This section seeks the strain along [111] under uniaxial stress for which CdSe (rock salt) attains a mean nearest-neighbour distance of 2.8314 Å, allowing a deviation of 0.0006 Å. The mean nearest-neighbour distance is calculated with PBEsol using SIESTA. Runs were possible at 0, +1.2, +2.4 and +3.6 % only, and the discussion below is confined to these settings.

At 0 %, the initial calculation yields a value of 2.8240 Å. At +1.2 %, the calculation gives 2.8276 Å. This setting was selected because the preceding value was too low and because stretching a crystal usually moves its atoms apart. A linear estimate based on the last two runs places the target near +2.5 %. The closest setting that can be used is +2.4 %, and there the result is 2.8315 Å. As this value is within the tolerance of the target, the search is concluded, having required three runs in total.